Finding a crystal with a target band gap among crystals that contain niobium

Suppose we need a crystal with a band gap of 1.12 eV, within 0.20 eV, and we have 13 crystals that contain niobium to choose from. The band gap is calculated with r2SCAN in Quantum ESPRESSO 7.5, one candidate at a time. It is important to know that the atomic positions and cell shapes came from an earlier relaxation with PBE.

Before calculating anything, we collect the known mean atomic mass of every candidate in a table.

```
candidate           structure  mean atomic mass (u)
Nb3Co2NiRu6              Pmm2                 88.47
NbP                   WC type                 61.94
Li2TaNbO6                Amm2                 38.37
RbNbO3       cubic perovskite                 45.27
TaNbCo6                P4/mmm                 78.43
LiNb2AgO6                  R3                 39.66
TaNb3N4                  Pmm2                 64.46
LiNbO2               P6_3/mmc                 32.96
NaLiNbVS6                  R3                 36.61
Li2TaNbO6                  R3                 38.37
KNbO3        cubic perovskite                 36.00
NbN               zinc blende                 53.46
Li2TaNbS6                  R3                 48.01
```

For crystals that contain niobium, earlier results suggest that a higher mean atomic mass usually goes together with a smaller band gap. This gives us a useful hint about which candidate to try next. To get started, we calculate Li2TaNbO6 (Amm2) and obtain 3.79 eV. Since the result is too high, the next candidate should have a higher mean atomic mass. TaNb3N4, at 64.46 u, gives 0.59 eV. From a linear estimate based on the last two results, the target lies at a mean atomic mass of about 60.14 u. Among those left, NbP is nearest (61.94 u) and gives 0.00 eV. With NbP, the value went the wrong way, so the mean atomic mass cannot be the only thing that counts. The search goes on. To bring the value up toward the target, we pick a crystal with a lower mean atomic mass, namely Li2TaNbS6 with 48.01 u. It yields 1.00 eV. This crystal therefore meets the target of 1.12 eV within the tolerance, and the search stops after four runs.